The question here is which of 13 crystals that contain hafnium has a formation energy of −1.407 eV/atom, within 0.100 eV/atom. The formation energy is calculated one candidate at a time with LDA in VASP.

Earlier calculations provide the mean nearest-neighbour distance for every candidate, as summarised below.

| candidate | mean nearest-neighbour distance (Å) |
|---|---|
| HfO2 (P2_1/c) | 2.0536 |
| HfTa3Si4 (Pm) | 2.4947 |
| HfNbGe2O8 (I-4m2) | 1.8233 |
| Zr5Hf3N8 (P-6m2) | 2.2473 |
| CaHf2O5 (Cmcm) | 2.0300 |
| Hf2Ni2SiGe (Pmn2_1) | 2.4452 |
| MgHfN2 (P3m1) | 2.0530 |
| HfSiO4 (I-4m2) | 1.8176 |
| ZrHf2Se5S (P3m1) | 2.6169 |
| Zr2Hf2C3N (R3m) | 2.2696 |
| HfTaVN3 (P3m1) | 2.1313 |
| HfAg3C (Pm-3m) | 2.3020 |
| ZrHfAl4C5 (R3m) | 2.0681 |

In earlier results for crystals that contain hafnium, crystals with a larger mean nearest-neighbour distance were mostly found to have a higher formation energy. This is taken into account when selecting the next candidate.

Starting with HfNbGe2O8, we obtain a formation energy of −2.584 eV/atom. Since the value is too low, the next candidate is MgHfN2, with a larger mean nearest-neighbour distance of 2.0530 Å. Its result is −1.721 eV/atom. From a linear estimate through the last two results, the target lies near a mean nearest-neighbour distance of 2.1366 Å. The closest remaining candidate is HfTaVN3, at 2.1313 Å, which gives −1.611 eV/atom. Following a straight line through the last two results, the target should lie near a mean nearest-neighbour distance of 2.2765 Å. The closest remaining candidate, Zr2Hf2C3N at 2.2696 Å, gives −1.321 eV/atom. This is the crystal that was looked for, so the search ends here.